### Adjustment of strain along [001] under uniaxial stress to set the volume per atom of WMoO6 (P2_1/m)

The aim was to find the strain along [001] under uniaxial stress at which the volume per atom of WMoO6 (P2_1/m) reached 12.622 Å³, within 0.020 Å³. This was answered with rev-vdW-DF2 calculations in VASP. Runs were possible only at the following settings: -3, -2, -1 and 0 %.

The search began at -3 %, which gave 12.419 Å³.

The value so far was too low. Since stretching a crystal usually gives it more volume, the next run used -1 %, which gave 12.634 Å³.

The result fell within the tolerance, and no further runs were needed.

Interpolated between the runs, exactly 12.622 Å³ would have been reached at about -1.11 %.